Matching a wanted shear modulus within crystals that contain aluminium

Among 10 crystals that contain aluminium, we look for one whose shear modulus equals 25 GPa, within 2 GPa, calculating one candidate after another with PET-OMat-S in UPET.

The following table lists the formation energy for each candidate, taken from earlier calculations.

```
candidate             formation energy (eV/atom)
AlGa6In5Sb9As3 (Cm)                       -0.156
Al6Cu3PtRu2 (P4/mmm)                      -0.539
AlRhRuW (P4mm)                            -0.476
Al3CoNiIr (P3m1)                          -0.711
Al3SbAsP (Imm2)                           -0.373
TaAlW2Mo4 (R-3m)                          -0.068
Al4Te3S (Pm-3m)                           -0.210
Al7Cd (P4/mmm)                             0.072
Al6Sb3As2P (Pmm2)                         -0.301
Al2GaIn5P8 (Amm2)                         -0.342
```

The search draws on earlier results for crystals that contain aluminium, which show that a higher formation energy mostly comes with a lower shear modulus. For the first candidate, Al2GaIn5P8, the calculation yields a shear modulus of 36 GPa. Since the value is too high, the next choice is Al4Te3S, with a higher formation energy of -0.210 eV/atom. The calculation returns 25 GPa. This meets the target of 25 GPa, and the search stops after two runs.